**Searching crystals of space group Pmn2_1 for a target formation energy**

One candidate at a time, PBEsol calculations in SIESTA 5.4.2 give the formation energy of 9 crystals of space group Pmn2_1, until one reaches -1.5940 eV/atom within 0.1000 eV/atom.

For each candidate, the mean nearest-neighbour distance is already known from previous calculations:

```
candidate	mean nearest-neighbour distance (Å)
HfSnO4	2.08
Si3Sn	2.41
Ag3PS4	2.24
ZrSnO4	2.09
TiSiSnC	2.19
HfTiN	2.13
Li3PS4	2.19
TiSnO4	1.99
PdPtGe2	2.50
```

Within crystals of space group Pmn2_1, earlier results link a larger mean nearest-neighbour distance to a higher formation energy in most cases. This points the search to the next candidate.

First comes ZrSnO4, whose formation energy is -2.5918 eV/atom. Too low. The next candidate should have a larger mean nearest-neighbour distance, so we take Ag3PS4 (2.24 Å). Its result is -0.2132 eV/atom. Based on a straight line through the last two values, the target lies at a mean nearest-neighbour distance of approximately 2.15 Å. The closest candidate not yet calculated is HfTiN, at 2.13 Å, and its result is -1.5337 eV/atom. That settles the search: this crystal is the one wanted.